We search 11 crystals of space group I-42d that contain phosphorus for one with a formation energy of -0.3082 eV/atom, within 0.0200 eV/atom, and calculate each candidate in turn with HSE06 in VASP 6.6.1.

The following table gives the volume per atom of the candidates, taken from earlier calculations.

| candidate | volume per atom (Å³) |
|---|---|
| ZnP2C | 24.867 |
| ZnSiP2 | 19.049 |
| ZnGeP2 | 20.087 |
| CdPbP2 | 26.824 |
| CaPbP2 | 29.663 |
| CuPN2 | 9.570 |
| MgGeP2 | 21.945 |
| MgSiP2 | 20.723 |
| MgPbP2 | 26.204 |
| CdSnP2 | 25.474 |
| CdSiP2 | 21.206 |

We choose candidates using a trend from earlier results for crystals of space group I-42d that contain phosphorus: where the volume per atom is larger, the formation energy is mostly higher. We start with ZnP2C, which gives 0.4952 eV/atom. Too high, so we pick CuPN2, with a smaller volume per atom of 9.570 Å³, and get -0.3278 eV/atom. This crystal meets the target of -0.3082 eV/atom, so the search ends after two runs.